Here is how I looked for the biaxial strain in the (0001) plane that brings the effective electron mass of KNbO3 (R3m) to 0.524 mₑ, within 0.009 mₑ. All runs used PBEsol in SIESTA. Runs are possible at -1, 0, +1 and +2 % and at no setting in between.

I started at +1 %, which gave 0.616 mₑ.

The value was above the target, so I added a run at +2 % to see the direction. That gave 0.705 mₑ.

A straight line through the last two runs reaches the target at about 0.0 %. The nearest setting available is 0 %, which gave 0.561 mₑ.

Right direction, not far enough. Going on to −1 % gave 0.521 mₑ.

Since that falls inside the tolerance, no further runs were needed. In total it took four runs.

Interpolating between the runs, exactly 0.524 mₑ would be reached at about −0.93 %.